This search varies the biaxial strain in the (100) plane for TiTaSiGe (Pmmn). The target is a density of 8.475 g/cm³, give or take 0.020 g/cm³. The calculations use PBE in CP2K. We can run at -1.2, 0, +1.2 and +2.4 %. No other settings are possible.

The first run, at 0 %, gives 8.588 g/cm³.

So far the result is too high. Since stretching a crystal usually lowers its density, the next run uses +1.2 %. The result is 8.477 g/cm³. This is within the tolerance of the target, 8.475 g/cm³. The search ends here, after two runs.